The task is to find the biaxial strain in the (0001) plane giving MgBr2 (CdI2 type) a minimum direct gap of 4.492 eV, to within 0.010 eV. Runs are done with PBE+D3(BJ) in GPAW. The available settings are limited to -1, -0.5, 0, +0.5 and +1 %.

Run 1 at 0 % gives 4.348 eV. This is too low, and one run does not show which way to go, so a second run follows at +0.5 %. It gives 4.280 eV. A straight line through the last two runs reaches the target at about -1.06 %. The nearest available setting, -1 %, gives 4.488 eV. The result meets the target of 4.492 eV within tolerance, and the search is complete.